### Screening of crystals that contain tin for a target value of minimum direct gap

This search concerns 10 crystals that contain tin, of which one with a minimum direct gap within 0.20 eV of 4.33 eV is to be found. Each candidate is evaluated separately in VASP with G0W0@PBEsol. The crystal structures used here had previously been relaxed with PBE. The mean atomic mass is known for all candidates, as shown in the table.

\begin{tabular}{lr}
\hline
candidate & mean atomic mass (u) \\
\hline
SnO2 (P4\_2/mnm) & 50 \\
Cs2SnCl6 (Fm-3m) & 66 \\
Hf2NiPtSn2 (R3m) & 141 \\
Si3Sn (P-4m2) & 51 \\
SnO2 (I4\_1/amd) & 50 \\
RbSnCl3 (cubic perovskite) & 62 \\
SnPbO3 (R32) & 75 \\
SnSiO4 (F-43m) & 35 \\
SnSiO4 (Cmmm) & 35 \\
Si2GeSnO8 (P2/m) & 31 \\
\hline
\end{tabular}

Earlier results for crystals that contain tin show that those with a higher mean atomic mass mostly have a smaller minimum direct gap. This is used to guide the choice of candidates.

The search begins with SnO2 (I4_1/amd), giving 3.07 eV. To bring the value up, the next pick had a lower mean atomic mass. It was Si2GeSnO8, whose mean atomic mass was 31 u, and the result was 4.23 eV. The result lies within the tolerance, and the crystal is taken as the one that was looked for.